Task: find the biaxial strain in the (0001) plane that brings the strain normal to the plane of SiC (P6_3mc) to -0.56 % (tolerance 0.06 %). Method: MS2, program: VASP. Admissible settings: -3, -1.5, +1.5 and +3 %. No intermediate values can be computed.

The search begins at -1.5 %, where the value is 0.30 %.
The last result is too high, and a crystal that is stretched in a plane usually gets thinner across it. Accordingly, +1.5 % is tried next. It yields -0.28 %.
From the last two runs, a straight line puts the target near +2.9 %. Taking the closest setting, +3 %, gives -0.55 %.
The deviation from the target -0.56 % is within the tolerance. The search ends here.